The aim of this search is to find the biaxial strain in the (111) plane at which the minimum optical phonon frequency of PbS (rock salt) reaches 82.72 cm⁻¹, within 0.90 cm⁻¹. The question is answered with WC calculations in SIESTA. It should be kept in mind that the runs are restricted to the settings -2, -1, +1 and +2 %.

The initial run is made at -2 % and gives 89.99 cm⁻¹. The search began at one of the two extreme settings, and the value obtained there was too high. This leaves only the settings on a single side as options, and +1 % was run next. It gave 82.84 cm⁻¹. With this result the target of 82.72 cm⁻¹ is met within the tolerance, and the search ends.